The aim is to determine the pressure for which WS3 (P6/mmm) attains a volume per atom of 27.17 Å³, within a tolerance of 0.06 Å³. The calculations are carried out in tblite with GFN1-xTB. Calculations are available only at the following settings: 0, 1, 2, 3 and 4 GPa.

The search begins at 0 GPa, where the result is 27.63 Å³.

So far the result is too high. It is known that pressure lowers the volume per atom. The search therefore moves to 1 GPa, which yields 27.30 Å³.

The change went the right way but fell short of the target. The setting is therefore moved further, to 2 GPa, where the result is 26.98 Å³.

The search ends without a setting that satisfies the tolerance. The results for 1 GPa and 2 GPa, which are adjacent among the available settings, bracket the target of 27.17 Å³, yet both fall outside the tolerance. The nearest result is 27.30 Å³, at 1 GPa. A straight line between the two points meets the target at approximately 1.4 GPa.

Each of the preceding runs appears below, listed in the order of calculation.

```json
[
  {"pressure (GPa)": 0, "volume per atom (Å³)": 27.63},
  {"pressure (GPa)": 1, "volume per atom (Å³)": 27.30},
  {"pressure (GPa)": 2, "volume per atom (Å³)": 26.98}
]
```